The question here is which of 17 crystals that contain titanium has a maximum zone-centre phonon frequency without LO shift of 396.71 cm⁻¹, within 20.00 cm⁻¹. I calculated the maximum zone-centre phonon frequency without LO shift for one candidate at a time with PET-OMat-S in UPET 0.3.1. Earlier calculations give the volume per atom for every candidate, as shown below.

| candidate | volume per atom (Å³) |
|---|---|
| Ti3MoSi2 (P-3m1) | 14.9 |
| Ti3Mo2N5 (Immm) | 9.8 |
| Ti2VGeO8 (Cmm2) | 10.4 |
| TiNi9Mo2 (R3m) | 11.8 |
| Ti2AuPt (P4/mmm) | 16.2 |
| TiRu2W (P4/mmm) | 14.8 |
| Y3TiN4 (Cmmm) | 13.3 |
| ZrTiSi2 (Pmmn) | 16.7 |
| Ti4NbN5 (Immm) | 9.9 |
| TiCrB (P-62m) | 11.0 |
| YTi2N (P6_3/mmc) | 16.7 |
| Ti3WSi8 (Cm) | 14.3 |
| TiMnB (Fmmm) | 10.3 |
| TiNi2RuSi8 (P2/m) | 14.6 |
| TiVCr4C4 (C2/m) | 9.8 |
| Ti2SiC (Pmn2_1) | 12.3 |
| HfTi3Si4Ge4 (C2) | 15.7 |

Earlier results for crystals that contain titanium show that those with a larger volume per atom mostly have a lower maximum zone-centre phonon frequency without LO shift, and I used this to guide the choice. I began with TiMnB, which gave 660.64 cm⁻¹. To bring the value down, I chose TiNi2RuSi8, whose volume per atom is larger at 14.6 Å³. Its result was 415.50 cm⁻¹. Its value matches the target of 396.71 cm⁻¹ within the tolerance, so this is the crystal I was looking for.